### Finding the right share of Ga replaced by Sc for the volume per atom of GaCuO2 (R-3m)

You wanted to know what share of Ga replaced by Sc brings the volume per atom of GaCuO2 (R-3m) to 11.5 Å³, give or take 0.1 Å³. I ran PBEsol calculations in VASP to find out. The calculations can only be run at 0, 33.3, 66.7 and 100 %.

At 0 %, the starting point, the result was 10.9 Å³. The first run used a setting at one end of the range, and its result was too low. That leaves only the settings on one side, so I tried 66.7 % next, which gave 12.1 Å³. Drawing a straight line through the last two results gives about 33 % for the target. The closest setting I could use was 33.3 %, and there the result was 11.5 Å³. That falls within the tolerance, so no further runs were needed.